### Choice of a crystal with a prescribed change in volume per atom from chlorine-doped crystals

I searched 13 chlorine-doped crystals for a change in volume per atom of 7.1 % within 0.3 %. The change in volume per atom of each candidate was computed individually with PBEsol in VASP. Earlier calculations give the distance to the site's neighbours for every candidate, as shown below.

| candidate | crystal structure | defect | mean distance to neighbours (Å) |
|---|---|---|---|
| MgZn3S4 | Pm | Cl-doped, cell of 32 atoms | 2.572 |
| In2Fe2SeC | P4mm | Cl-doped, cell of 24 atoms | 2.226 |
| Cd2SeS | R-3m | Cl-doped, cell of 28 atoms | 2.886 |
| TaNbV2O10 | P4 | Cl-doped, cell of 28 atoms | 2.377 |
| LiBO2 | P2_1/c | Cl-doped, cell of 32 atoms | 1.898 |
| Zn2SeS | R3m | Cl-doped, cell of 32 atoms | 2.554 |
| Al2CuS2O2 | Imma | Cl-doped, cell of 28 atoms | 2.509 |
| LiB3C3 | Amm2 | Cl-doped, cell of 28 atoms | 2.007 |
| NaF | rock salt | Cl-doped, cell of 32 atoms | 2.529 |
| K3SbSe4 | R3c | Cl-doped, cell of 32 atoms | 3.162 |
| Cd4TeSe3 | P4/mmm | Cl-doped, cell of 32 atoms | 2.894 |
| Zr3GeO8 | Cmmm | Cl-doped, cell of 24 atoms | 2.480 |
| MgCdSe2 | I-42d | Cl-doped, cell of 32 atoms | 2.742 |

In earlier results for chlorine-doped crystals, those with a larger distance to the site's neighbours mostly had a smaller change in volume per atom. I relied on this when choosing the next candidate. A first calculation for Cl-doped Cd2SeS gave 1.1 %. To bring the value up, I chose Cl-doped LiB3C3, whose distance to the site's neighbours is smaller at 2.007 Å. Its result was 5.4 %. This is too low, so I turned to a crystal with a smaller distance to the site's neighbours: Cl-doped LiBO2, whose distance to the site's neighbours is 1.898 Å. It gave 7.1 %. Its value matches the target of 7.1 % within the tolerance, so this is the crystal I was looking for.